The question here is which pressure brings the volume per atom of GaBN2 (R3m) to 8.1 Å³ within 0.1 Å³, and we address it with r2SCAN in VASP. Only the settings 0, 5, 10 and 20 GPa were available for the calculations, and any answer must be drawn from them.

At 0 GPa, the initial run gives 8.6 Å³. The value so far was too high. Because pressure lowers the volume per atom, the next run used 5 GPa, which gave 8.5 Å³. Following a linear estimate of about 25.0 GPa from the last two runs, we take the closest available setting, 20 GPa, which gives 8.1 Å³. That is close enough to the target of 8.1 Å³, and the search is complete after three runs.